For CaS (rock salt), the task is to find the pressure at which the lattice parameter a equals 5.561 Å to within 0.005 Å. The runs below are PBEsol calculations done in Quantum ESPRESSO 7.5. You may choose only among 0, 1, 2, 3 and 4 GPa, since no other settings can be run.

As a starting point, we take 2 GPa. The result is 5.575 Å.

To correct a value that is too high, we use the fact that pressure usually shortens the lattice parameters. This leads to 4 GPa, and the run gives 5.525 Å.

From the last two runs, a linear estimate gives about 2.6 GPa. The run at 3 GPa, the nearest setting available, yields 5.549 Å.

Neither 2 GPa nor 3 GPa gives a result within the tolerance, although 5.561 Å lies between their results and no setting exists between them. Of the two, 3 GPa is closer, with 5.549 Å. If we draw a straight line between the two results, it meets the target at about 2.5 GPa.